This entry looks for an effective hole mass of 0.365 mₑ, to within 0.060 mₑ, among 10 crystals that contain yttrium, calculating one candidate at a time with LDA in VASP. Relaxation of the structures was done separately, with PBE, ahead of these runs. Known minimum direct gaps of the candidates, taken from earlier calculations:

```
candidate	minimum direct gap (eV)
KYC4 (C2/m)	2.409
YSc2N3 (Cmcm)	0.410
Y2GaInO6 (P-6m2)	2.401
Y2ScInN4 (I-4m2)	0.729
YTaO4 (P2/c)	4.285
LaYSc2O6 (R32)	3.811
Y3ZnTlP4 (P-43m)	1.702
Y6GaInN8 (C2/m)	0.864
Y2SO2 (P-3m1)	3.136
Y6AlGaN8 (C2/m)	0.763
```

Within crystals that contain yttrium, earlier results mostly pair a larger minimum direct gap with a larger effective hole mass. The selection follows this. Y3ZnTlP4 is calculated first and gives 0.837 mₑ. With the value too high, Y6GaInN8 comes next for its smaller minimum direct gap of 0.864 eV, and it gives 0.640 mₑ. Too high. Next is YSc2N3, which has a smaller minimum direct gap (0.410 eV), giving 0.339 mₑ. That matches the target within tolerance, and the search ends with this crystal.